Selecting from crystals that contain germanium by band gap

We seek, among 13 crystals that contain germanium, one with a band gap of 1.449 eV (tolerance 0.100 eV). Candidates are calculated one by one with LDA in GPAW. Structural relaxation had been carried out beforehand with r2SCAN+D3(BJ).

Known values of mean atomic mass for the candidates:

| candidate | structure | mean atomic mass (u) |
|---|---|---|
| MgGeO3 | R-3 | 29.0 |
| NbGe2Sb | P3m1 | 90.0 |
| GeSe2 | R-3m | 76.9 |
| MgGeO3 | Pnma | 29.0 |
| AlGeTe3 | P-31m | 96.5 |
| GeSn3Se4S4 | P1 | 72.7 |
| GeSnSe4 | P-3m1 | 84.5 |
| Hg2GeSnO5 | P3m1 | 74.7 |
| GeSeS | Pc | 61.2 |
| Si3GeS8 | I-42m | 34.4 |
| SiGeSb2Cl2 | Pmm2 | 69.2 |
| GeSe2 | Ibam | 76.9 |
| VGe2Sb | P3m1 | 79.5 |

Earlier results for crystals that contain germanium show that those with a higher mean atomic mass mostly have a smaller band gap. This guides the choice.

The calculation for GeSnSe4, taken first, gives 0.000 eV. Too low. We therefore take GeSeS, whose mean atomic mass is lower (61.2 u), and obtain 1.397 eV. We have found the crystal matching 1.449 eV, after two runs.